**Which of the crystals of space group R3m that contain lead has the wanted density**

The search covers 10 crystals of space group R3m that contain lead for a density of 5.5 g/cm³, within 0.2 g/cm³. Each candidate is run separately with PBEsol in the unnamed plane-wave code.

The mean atomic mass of each candidate is already known:

```
candidate,mean atomic mass (u)
ZnAu2Sn2Pb,151
SiSn2Pb,118
Si7Pb3,82
SnPbTeS,121
Zn4PbSe5,86
CdSnPb2Se4,120
MgPb3Te2Se2,132
Li4Ag2PbBi,82
MgAu2Sn2Pb,144
ZrTiSnPbO6,56
```

Among crystals of space group R3m that contain lead, those whose mean atomic mass is higher have mostly shown a higher density in earlier results. The search uses this as a guide. The search starts with CdSnPb2Se4, which gives 7.6 g/cm³. The result is too high. Next comes Si7Pb3, whose mean atomic mass is lower (82 u). It gives 5.4 g/cm³. This is the crystal that was wanted, and the search ends.